This section searches 8 films that contain nitrogen for an ionisation energy of 4.4 eV, within 0.1 eV. Each candidate is calculated in turn with PBE in CP2K. These calculations start from structures relaxed with PBEsol. Earlier calculations give the band gap for every candidate. They are listed below.

```
candidate         crystal structure                    film  band gap (eV)
AlN(10-10)                 wurtzite                  13.5 Å           2.81
Al3AsN2(11-20)                 P3m1                   6.5 Å           0.54
Al2GaInN4(11-20)               P3m1                   4.8 Å           1.12
YSc4GaN6(110)                     –  9 Å, Ga at the surface           0.38
AlGaB2N4(010)                    Cm                   5.7 Å           2.54
GaInAsN(11-20)                 P3m1                   5.6 Å           0.49
ScAl2InN4(11-20)               P3m1                   5.0 Å           1.23
Ge2N2O(010)                      Cc                  10.8 Å           1.90
```

For films that contain nitrogen, earlier results link band gap and ionisation energy. A higher value of one mostly comes with a higher value of the other. The choice of candidates follows this. The first candidate is GaInAsN(11-20). Its ionisation energy comes out as 5.1 eV. The result is too high. So the search turns to a smaller band gap. The choice is YSc4GaN6(110), at 0.38 eV. Its result is 4.4 eV. The tolerance is met. The search ends after two runs.